Finding a crystal with a set elastic constant C12 among crystals that contain oxygen

Which of 13 crystals that contain oxygen had an elastic constant C12 of 27.10 GPa, within 5.00 GPa? We calculated one candidate after another with MACE-MPA-0 in MACE.

From earlier calculations, the candidates had the following values of volume per atom:

```
candidate               volume per atom (Å³)
Na2Li2SO (R-3m)                       16.916
NaZr2BiO6 (R3)                        14.227
TiTa2RuPb4O12 (I4/mmm)                13.325
BaSr3Sb2O (I4mm)                      32.146
BaBiAsO6 (P312)                       16.220
TiZn2SiO6 (R3)                         9.659
HfZnCu2O4 (P-3m1)                     13.116
HfGeO4 (R-3m)                         10.111
Sc2Ga3In3O12 (R3)                     11.668
ScTaO4 (I4_1md)                       12.213
TiO (rock salt)                        9.661
KSbO2 (R-3m)                          17.320
Al2InCuO4 (P-6m2)                     11.435
```

In earlier results for crystals that contain oxygen, the elastic constant C12 was mostly lower when the volume per atom was larger. The candidates were chosen with this in mind. We started with TiZn2SiO6, which gave 165.43 GPa. The value exceeded the target, so we moved to a larger volume per atom and took BaSr3Sb2O (32.146 Å³), which gave 22.31 GPa. This was the crystal being looked for, and the search ended there.